For AlAgO2 (R-3m), the biaxial strain in the (10-10) plane that gives a density of 6.28 g/cm³, within 0.01 g/cm³, is sought here with r2SCAN+D4 in the unnamed plane-wave code. The accessible settings are limited to 0, +0.8, +1.6 and +2.4 %, and no intermediate values can be run.

A first run at 0 % yields 6.35 g/cm³. It is known that stretching a crystal usually lowers its density. With the current value too high, the search moves to +1.6 %, and the run returns 6.20 g/cm³. Drawing a straight line through the last two results points to about +0.75 %. At +0.8 %, the nearest setting available, the result is 6.28 g/cm³. That result lies within the tolerance, so the search stops here after three runs.